Progress on screening crystals that contain arsenic by volume per atom

Which of these 11 crystals that contain arsenic has a volume per atom of 19.581 Å³, within 0.400 Å³? We calculate the volume per atom one candidate at a time with SCAN in VASP 6.6.1. Each candidate's mean atomic mass is known in advance, and the list is below.

```
candidate   structure  mean atomic mass (u)
AlSbAsN          P3m1                 59.42
Al4Sb3As        I-42m                 68.52
Al4SbAs2P          Pm                 51.31
Mg4AsBr5        P-62m                 57.17
AlGaInAs3        P3m1                 72.72
BiSb6As           R3m                126.81
Mg2AsI            R3m                 62.61
Al2InAs3        I-4m2                 65.59
AlGa2SbAs2       P3m1                 73.01
Li6AsP          P-6m2                 18.44
Al2AsP         Pmn2_1                 39.96
```

Earlier results for crystals that contain arsenic show that those with a higher mean atomic mass mostly have a larger volume per atom. We use this to guide the choice. The search opens with AlGa2SbAs2. Its volume per atom is 24.935 Å³. Too high. Going to a lower mean atomic mass, we tried Al4SbAs2P (51.31 u) and got 23.712 Å³. To bring the value down to the target, we chose a crystal with a lower mean atomic mass, namely Al2AsP at 39.96 u. The result is 21.575 Å³. A linear estimate from the last two results points to a mean atomic mass near 29.37 u. The nearest remaining candidate is Li6AsP (18.44 u), which gives 15.237 Å³. Here is where things stand: no remaining candidate has a mean atomic mass between 18.44 u and 39.96 u, which is the window the results and the search rule point to. The nearest value we found was 21.575 Å³, for Al2AsP. That closes the search.